### Screening of crystals that contain tantalum for a target density of states near the Fermi level

Among 10 crystals that contain tantalum, a crystal with a density of states near the Fermi level of 0.393 states/eV per atom within 0.020 states/eV per atom is sought. The density of states near the Fermi level is calculated for one candidate at a time, with PBEsol in the unnamed code. The volume per atom of each candidate is known from earlier calculations and is listed below.

| candidate | volume per atom (Å³) |
|---|---|
| TaNbMo (I4mm) | 16.723 |
| TaCrN2 (R-3m) | 9.421 |
| TaAl6Cu (P4/mmm) | 15.229 |
| TaAs2 (P6_222) | 16.388 |
| TaSiGe2 (R-3m) | 16.797 |
| TaSi (rock salt) | 16.593 |
| TiTa2Ru3 (P4/mmm) | 15.012 |
| Zr2TaSiC4 (P3m1) | 14.039 |
| HfTa3C4 (P4/mmm) | 11.214 |
| ZrTa2C3 (I4/mmm) | 11.456 |

A trend is known from earlier results for crystals that contain tantalum: a larger volume per atom mostly goes with a higher density of states near the Fermi level. It is applied here to guide the choice.

1. The first candidate is ZrTa2C3, with a calculated density of states near the Fermi level of 0.298 states/eV per atom.
2. With the result too low, TiTa2Ru3 is calculated next, as its volume per atom of 15.012 Å³ is larger. The value obtained is 0.873 states/eV per atom.
3. A smaller volume per atom is sought because the last value is too high. The candidate Zr2TaSiC4 (14.039 Å³) is taken and gives 0.385 states/eV per atom.

This is the crystal that was looked for. The search is concluded after three runs.